Matching a target density among crystals that contain indium

Among 12 crystals that contain indium, we look for one with a density of 4.500 g/cm³, within 0.070 g/cm³, calculating each candidate separately with rVV10 in the unnamed plane-wave code. The known values of the mean atomic mass for all candidates are as follows.

```
candidate           mean atomic mass (u)
In2Bi2Te3S3 (Pm)                   112.7
ScInTe3 (Cmc2_1)                   108.5
In2BrN (P-6m2)                      80.9
In2NCl (P3m1)                       69.8
GaInSeS2 (Cmc2_1)                   65.5
InGeTe3 (R-3)                      114.0
AlInSe2 (Cm)                        74.9
InB2P3 (Fmm2)                       38.2
InBiTeS2 (Pm)                      103.1
In2S3 (Cmc2_1)                      65.2
In8WSe6S (P3m1)                    100.5
In2GeSb2Te7 (P3m1)                 119.9
```

The choice here is guided by earlier results for crystals that contain indium: a higher mean atomic mass mostly comes with a higher density. The first candidate is AlInSe2, and its density comes out as 4.604 g/cm³. Too high. A lower mean atomic mass should help, so GaInSeS2 (65.5 u) comes next and yields 4.483 g/cm³. The result is close enough to 4.500 g/cm³, so this crystal is the one the search was looking for.